Exercise: searching crystals with the fluorite structure for a wanted minimum optical phonon frequency

Which crystal has a minimum optical phonon frequency of 125.49 cm⁻¹, within 8.00 cm⁻¹? There are 12 crystals with the fluorite structure to choose from. We calculate the minimum optical phonon frequency for one at a time, with LDA in GPAW.

The mean atomic mass of each candidate is already known. It is listed below.

```
candidate  mean atomic mass (u)
PdSi2                      54.2
PtSi2                      83.8
TaH2                       61.0
TiSi2                      34.7
PtGe2                     113.4
AuSn2                     144.8
NiSi2                      38.3
RuSi2                      52.4
PtSn2                     144.2
CoCu2                      62.0
PbF2                       81.7
SrF2                       41.9
```

Earlier results for crystals with the fluorite structure show that those with a higher mean atomic mass mostly have a lower minimum optical phonon frequency. We use this to choose the next candidate. The first candidate is SrF2. Its minimum optical phonon frequency comes out as 238.62 cm⁻¹. We are too high. A crystal with a higher mean atomic mass should help. TaH2 has 61.0 u and gives 1142.40 cm⁻¹. For TaH2 the value moved the wrong way. The rule of thumb fails here. The mean atomic mass alone does not decide the result. We continue. We are too high. A crystal with a higher mean atomic mass should help. AuSn2 has 144.8 u and gives 108.37 cm⁻¹. The last two results define a straight line. On it, the target falls at a mean atomic mass of about 143.4 u. PtSn2 comes closest, with 144.2 u, and gives 133.46 cm⁻¹. This is the crystal sought. We found it after four runs.